Calculations with MEAM (LAMMPS) were used to establish which shear strain between [1-100] and [11-20] brings the mean nearest-neighbour distance of Co4Cu3 (P3m1) to 2.493 Å, with a tolerance of 0.002 Å. At 0, +1.5, +3 and +4.5 %, and at no other setting, runs could be performed.

The search begins at 0 %, where the result is 2.501 Å.

At the outermost setting the value already exceeded the target, which leaves settings on one side only. Of these, +3 % is run next, with a result of 2.483 Å.

The linear estimate based on the last two runs is about +1.3 %. Running at the nearest available setting, +1.5 %, yields 2.492 Å.

Since this is within the tolerance, no further runs are needed, and the search is complete after three runs.

Listed in the following table, in the order in which they were carried out, are all runs described above.

| strain (%) | mean nearest-neighbour distance (Å) |
|---|---|
| 0 | 2.501 |
| 3 | 2.483 |
| 1.5 | 2.492 |